Which of 14 crystals that contain aluminium reaches a formation energy of −0.8230 eV/atom, within 0.0700 eV/atom? To answer this, the formation energy is computed with r2SCAN in VASP for one candidate at a time. Each candidate's mean nearest-neighbour distance has been calculated before, and the table below summarizes these results.

| candidate | structure | mean nearest-neighbour distance (Å) |
|---|---|---|
| Al2GaSb3 | Imm2 | 2.6661 |
| Sc3Al2GaN6 | Cm | 1.9494 |
| AlInPO5 | P1 | 1.6768 |
| Mg10AlTl | C2 | 3.0819 |
| AlGa4SbAs4 | Cm | 2.4721 |
| Al4Cu4TeSe3S4 | P1 | 2.3383 |
| AlGa2As3 | Cc | 2.4520 |
| ScAl3Ga2N6 | C2/m | 2.0340 |
| Sc5AlN6 | R32 | 2.0632 |
| TiAl2 | I4_1/amd | 2.7255 |
| Sc3Al2InN6 | C2 | 2.1262 |
| NbAl2Ir | I-4m2 | 2.7310 |
| Sc5AlN6 | P2/m | 2.1971 |
| Ba3Al2Si2 | Immm | 2.9705 |

For crystals that contain aluminium, a larger mean nearest-neighbour distance has mostly been found together with a higher formation energy in earlier results. The search uses this to decide which candidate to calculate next. Beginning with AlInPO5, the workflow obtains a formation energy of −2.4775 eV/atom. With the last result too low, AlGa4SbAs4 is chosen next for its larger mean nearest-neighbour distance of 2.4721 Å. Its calculation gives −0.4278 eV/atom. From the last two points, a linear estimate suggests a mean nearest-neighbour distance of roughly 2.3188 Å. The candidate nearest to this is Al4Cu4TeSe3S4, with 2.3383 Å, and its result is −0.8055 eV/atom. This crystal satisfies the target within the tolerance, which ends the search after three runs.